For GaInO3 (R3c), runs with HSE06@PBE in GPAW 26.7.0 were used to locate the strain along [0001] under uniaxial stress that gives a minimum direct gap of 3.208 eV ± 0.010 eV. All calculations start from structures previously relaxed with PBEsol. The search is restricted to the computed settings, namely 0, +1.5, +3 and +4.5 %.

A first calculation at 0 % gives 3.374 eV.

The search began at the end of the range of settings. That result exceeded the target, which leaves settings in only one direction. Accordingly, +1.5 % followed, with a result of 3.302 eV.

On a straight line through the last two results, the target lies at approximately +3.5 %. At +3 %, the closest available setting, the value is 3.214 eV.

The search is complete. The setting +3 % gives 3.214 eV, within the tolerance.